Among 9 crystals that contain gallium, one with a formation energy of −0.1835 eV/atom (tolerance 0.0400 eV/atom) is sought. The formation energy is calculated candidate by candidate using SevenNet-0 in SevenNet.

The candidates and their volume per atom, taken from earlier calculations, are shown below.

```
candidate    structure  volume per atom (Å³)
AlGaPt10P2        Pmmm                15.411
Ga3In3SbAs5         Pm                27.690
Al2GaIn2P5         R3m                22.954
GaNiPt6         P4/mmm                14.953
YSc2Ga2N5         Immm                11.666
ScAlGaInN4        P2/m                10.758
Ga4Sb3As           R3m                28.413
AlGa2As3        C222_1                23.697
YScGaN3           Imm2                12.184
```

Earlier results for crystals that contain gallium show that those with a larger volume per atom mostly have a higher formation energy, which guides the choice of candidate. Starting with ScAlGaInN4, the result is −0.6787 eV/atom. This is too low, so a crystal with a larger volume per atom is tried next: AlGa2As3, whose volume per atom is 23.697 Å³. It gives −0.4045 eV/atom. The value is below the target. The next candidate has a larger volume per atom: Ga3In3SbAs5, at 27.690 Å³, which gives −0.2422 eV/atom. The result falls short of the target, so a crystal with a larger volume per atom is needed. Ga4Sb3As, with 28.413 Å³, gives −0.1748 eV/atom. The search is complete after four runs, as this is the crystal sought.